At which strain along the line at right angles to a shortest lattice vector under uniaxial stress does the band gap of W2Se3S (single layer) reach 1.528 eV, within 0.008 eV? This section answers the question with SCAN calculations in GPAW. Keep in mind that the settings are fixed in advance. Only 0, +1, +2 and +3 % can be used.

At 0 %, the first run gives a value of 1.687 eV. The first run used a setting at one end of the range, and its value came out too high. Only settings on one side remain, so the next run uses +1 %. It gives 1.633 eV. If we draw a straight line through the last two results, it meets the target at roughly +2.9 %. We use the closest setting, +3 %, and obtain 1.524 eV. With this result close enough to 1.528 eV, the search ends after three runs.